**Screening crystals that contain silicon for a specified density**

The question considered is which of 12 crystals that contain silicon reaches a density of 3.528 g/cm³, with a tolerance of 0.100 g/cm³. The density is computed candidate by candidate, with MACE-MPA-0+D3(BJ) in MACE. The following table gives the known mean atomic mass for all candidates.

```
candidate   structure  mean atomic mass (u)
Si5PbN8          R-3m                  32.8
Si2SnCO8           C2                  26.2
GeSiC2           P31m                  31.2
Si3N4           I-43d                  20.0
Mg2SiGeO6          Cm                  24.5
Zn4Si3GeN8        P-4                  33.2
MgSiO3           C2/c                  20.1
In2Si2O7         C2/m                  36.2
Hf5SiN8          R-3m                  73.8
SiGe7            P3m1                  67.1
MgSiO3           Ibam                  20.1
ZnSiN2         Pna2_1                  30.4
```

In earlier results for crystals that contain silicon, the density was mostly higher when the mean atomic mass was higher. This tendency is used to select among the candidates.

1. Calculated first, Zn4Si3GeN8 has a density of 5.190 g/cm³.
2. To bring the result down, a crystal with a lower mean atomic mass is chosen, namely Si3N4 at 20.0 u, and it yields 3.474 g/cm³.

This crystal is the one that was sought, and the search ends here.